Our task is to find the biaxial strain in the (001) plane at which Si3GeO8 (C2/m) has a maximum zone-centre phonon frequency without LO shift of 921.11 cm⁻¹, within 1.00 cm⁻¹. We shall do this by running SevenNet-0 calculations in SevenNet 0.13.0. You cannot pick any setting you like, though. A run can be carried out at -2.4, -1.6, -0.8 and 0 % only.

The first run, at 0 %, gives 911.78 cm⁻¹.

Because the first run was already at an extreme setting and came out too low, only settings in the other direction remain. We therefore move to -1.6 %, which gives 930.28 cm⁻¹.

The last two runs define a straight line, which crosses the target near -0.81 %. The closest setting on offer is -0.8 %. It gives 921.67 cm⁻¹.

The result is close enough to the target value of 921.11 cm⁻¹, so no further runs are needed.